Which of 10 crystals of space group P31m gives a Debye temperature of 449 K? We accept results within 30 K. Calculations use MACE-MPA-0 in MACE 0.3.16, one candidate at a time.

The mean nearest-neighbour distance of every candidate is already known from earlier calculations. Here they are.

```json
[
  {"candidate": "Mg2Zn3CdS6", "mean nearest-neighbour distance (Å)": 2.394},
  {"candidate": "Li3AlGa2O6", "mean nearest-neighbour distance (Å)": 1.814},
  {"candidate": "Al3Ga2InN6", "mean nearest-neighbour distance (Å)": 1.935},
  {"candidate": "Si5SnC6", "mean nearest-neighbour distance (Å)": 1.921},
  {"candidate": "AlGa2In3Sb6", "mean nearest-neighbour distance (Å)": 2.728},
  {"candidate": "In6Sb5N", "mean nearest-neighbour distance (Å)": 2.576},
  {"candidate": "AlIn5N6", "mean nearest-neighbour distance (Å)": 2.066},
  {"candidate": "Mg3Cd3Se5S", "mean nearest-neighbour distance (Å)": 2.592},
  {"candidate": "Si9Ge2Sn", "mean nearest-neighbour distance (Å)": 2.406},
  {"candidate": "B6P5N", "mean nearest-neighbour distance (Å)": 1.843}
]
```

Among crystals of space group P31m, a larger mean nearest-neighbour distance mostly goes with a lower Debye temperature. This comes from earlier results. It helps us pick the next candidate.

For Li3AlGa2O6, the first candidate, we get 524 K. The result is above the target. The next candidate should have a larger mean nearest-neighbour distance. We take Si5SnC6, whose mean nearest-neighbour distance is 1.921 Å, and get 849 K. The rule of thumb fails for Si5SnC6. Its result moved away from the target, so the mean nearest-neighbour distance is not the whole story. Since the value is too high, we look for a larger mean nearest-neighbour distance. Si9Ge2Sn has 2.406 Å. It gives 446 K. This crystal matches the target within the tolerance. The search is done.